Calculations with GFN1-xTB in tblite 0.8.0 are used to find out which strain along [001] under uniaxial stress brings the uniaxial stress of AlGa3O6 (Cm) to -2.921 GPa, to within 0.300 GPa. No settings other than -1.5, -0.75, +0.75 and +1.5 % can be used in the calculations.

At -0.75 %, the first calculation gives -1.374 GPa. Because more stretching needs more tensile stress, and the value at this point is too high, it makes sense to move to -1.5 %. This run gave -2.774 GPa. This value is within the tolerance, so -1.5 % is the answer, with -2.774 GPa. In total, two runs were needed.